The aim is to find, among 10 films with (11-20) faces, one with an ionisation energy of 4.6 eV within 0.1 eV. Candidates are calculated one at a time with PBE in VASP. Earlier calculations give the mean nearest-neighbour distance of each candidate, listed below.

```
candidate	crystal structure	film	mean nearest-neighbour distance (Å)
InAlN2(11-20)	–	7 Å, Al at the surface	1.910
AlGaSbAs(11-20)	R3m	8.4 Å	2.525
La2Se2S(11-20)	P-6m2	9.3 Å	2.829
ScGaIn2O6(11-20)	P-6m2	6.9 Å	1.999
Sn3Te2Se(11-20)	P-3m1	8.9 Å	2.900
GaInAs2(11-20)	R3m	8.4 Å	2.524
Zn3Cd2S5(11-20)	R3m	4.0 Å	2.332
GaAlN2(11-20)	R3m	6.3 Å	1.854
Hf2SN2(11-20)	P6_3/mmc	3.6 Å	2.129
AlN(11-20)	wurtzite	4.7 Å	1.832
```

For films with (11-20) faces, previous results indicate that the ionisation energy is mostly lower where the mean nearest-neighbour distance is larger. Candidates are chosen accordingly. Starting with Zn3Cd2S5(11-20), the result is 6.1 eV. This is too high, so a crystal with a larger mean nearest-neighbour distance is taken next: Sn3Te2Se(11-20), whose mean nearest-neighbour distance is 2.900 Å. It gives 4.6 eV. With the target at 4.6 eV, this result is close enough, and the search concludes with this crystal.